## Tuning the effective hole mass of LiGaS2 (I-42d) by share of S replaced by Se

At what share of S replaced by Se would the effective hole mass of LiGaS2 (I-42d) reach 0.46 mₑ, within 0.01 mₑ? Calculations with WC in GPAW 26.7.0 were used to find out. Only a fixed set of settings was available for the simulations: 25, 50, 75 and 100 %.

At 25 %, the starting point, the result was 0.55 mₑ.
Since the first run, at one end of the settings, had landed too high, the remaining candidates all lay on one side of it. The calculation at 75 % followed and returned 0.47 mₑ.
With that, the target of 0.46 mₑ was met, and the search stopped.